# A crystal with a chosen density among crystals that contain phosphorus

The task is to find, among 14 crystals that contain phosphorus, a crystal whose density is 5.022 g/cm³ within 0.060 g/cm³. Calculations with r2SCAN in GPAW 26.7.0 treat one candidate after another. The mean atomic mass of each candidate is already known and listed below.

| candidate | mean atomic mass (u) |
|---|---|
| Cs2SnPCl (P-6m2) | 90.2 |
| Ga5InAs3P3 (Cm) | 65.1 |
| Cu3Sb2P4 (P-43m) | 62.0 |
| Mg3Cu3P4 (P-43m) | 38.7 |
| AlGaPN (R3m) | 35.4 |
| Cs4HgP2 (R-3m) | 113.5 |
| Al3In5P8 (C2/m) | 56.4 |
| CdP2 (I4_122) | 58.1 |
| Al2InBP4 (P3m1) | 37.9 |
| Zn2SiGeP4 (Pc) | 44.4 |
| YGaP2 (P3m1) | 55.1 |
| IrP2 (P2_1/c) | 84.7 |
| BaCd2AsP (P4mm) | 93.6 |
| In3AsP2 (Imm2) | 80.2 |

Within crystals that contain phosphorus, earlier results link a higher mean atomic mass to a higher density in most cases. This points the search to the next candidate.

We begin with Cu3Sb2P4. Its density comes out as 4.871 g/cm³. To raise the result, we choose Ga5InAs3P3, whose mean atomic mass of 65.1 u is higher. The calculation gives 4.797 g/cm³. For Ga5InAs3P3 the value went the wrong way, although the rule of thumb suggested otherwise. The mean atomic mass alone does not decide the outcome. To raise the result, we choose In3AsP2, whose mean atomic mass of 80.2 u is higher. The calculation gives 5.023 g/cm³. That settles the search: this crystal is the one wanted.